### The maximum zone-centre phonon frequency without LO shift of crystals that contain zirconium and the choice of a candidate

Among 11 crystals that contain zirconium, a crystal is sought whose maximum zone-centre phonon frequency without LO shift is 421.9 cm⁻¹, within 30.0 cm⁻¹. Each candidate is calculated in turn with PET-OMat-S, using UPET. The table below lists the volume per atom for each candidate, taken from earlier calculations.

```
candidate     structure  volume per atom (Å³)
Zr3Hf2Al            R32                 21.82
Zr2HfCrN4          C2/m                 11.26
Zr4Nb2C3N3        P-3m1                 12.11
ZrNbSi2            Immm                 17.09
Zr2HfAl         Heusler                 20.97
Zr3SiGe2N8           Pm                 14.62
ZrNi2       cubic Laves                 13.96
ZrAl2Sn            Pmm2                 20.37
ZrHf4N5          I4/mmm                 11.75
ZrHfTi2Re8         P3m1                 16.94
ZrSi4GeN8            Pm                 12.03
```

Previous calculations on crystals that contain zirconium show a tendency for the maximum zone-centre phonon frequency without LO shift to be lower when the volume per atom is larger, and this informs the selection.

The first candidate is Zr2HfAl, whose maximum zone-centre phonon frequency without LO shift comes out as 238.2 cm⁻¹. This is too low, so a crystal with a smaller volume per atom is taken next: ZrHfTi2Re8, whose volume per atom is 16.94 Å³. It gives 259.8 cm⁻¹. As the value is below the target, Zr3SiGe2N8 is tried next, having a smaller volume per atom (14.62 Å³). It yields 904.8 cm⁻¹. The search ends here without a match. On the results so far and the rule guiding the search, the sought crystal should have a volume per atom between 14.62 Å³ and 16.94 Å³, but none of the untried candidates falls in that range. The nearest result was that of ZrHfTi2Re8, at 259.8 cm⁻¹.